Finding the share of O replaced by S at which MgAl2O4 (Cmcm) has the desired maximum gap near the Fermi level

Runs with AM05 in VASP were used to locate the share of O replaced by S at which the maximum gap near the Fermi level of MgAl2O4 (Cmcm) equals 4.51 eV to within 0.03 eV. All geometries come from an earlier relaxation with HSE06. Only 0, 2.5, 4.17 and 6.25 % are available as settings for the runs.

I started at 2.5 %, which gives 4.60 eV. The value is above the target. With a single point the direction is unknown, so I tried 0 % next, which gives 5.27 eV. Since the result moved the wrong way, the search turns around to 6.25 %. The value there is 3.94 eV. From the last two runs, a linear estimate lands at about 3.6 %. At 4.17 %, the closest setting available, the result is 4.52 eV. That result is within the tolerance of the target, which ends the search.